Strain along [001] under uniaxial stress as a control on the density of Ni3C (Pnma)

At which strain along [001] under uniaxial stress would the density of Ni3C (Pnma) come to 8.70 g/cm³, within 0.01 g/cm³? We answered this with PBEsol runs in VASP 6.6.1. Runs were possible only at 0, +1.2, +2.4 and +3.6 %.

The first run, at +2.4 %, gave 8.64 g/cm³. Because stretching a crystal usually lowers its density, and the value so far was too low, we moved to 0 %. It gave 8.70 g/cm³. This met the target of 8.70 g/cm³ within the tolerance after two runs in total.